Objective: a band gap of 1.45 eV ± 0.01 eV for BP (zinc blende), reached by adjusting the volume per atom. Method: r2SCAN+D3(BJ), run in VASP. No settings other than 11.448, 11.682, 11.915 and 12.149 Å³ can be run.

The first run, at 11.915 Å³, gives 1.47 eV.

The value exceeds the target. To establish which way to go, a run at 11.448 Å³ follows. It gives 1.42 eV.

Fitting a straight line to the last two results puts the target near 11.73 Å³. A run at 11.682 Å³, the nearest available setting, yields 1.45 eV.

This agrees with the target within tolerance, which ends the search.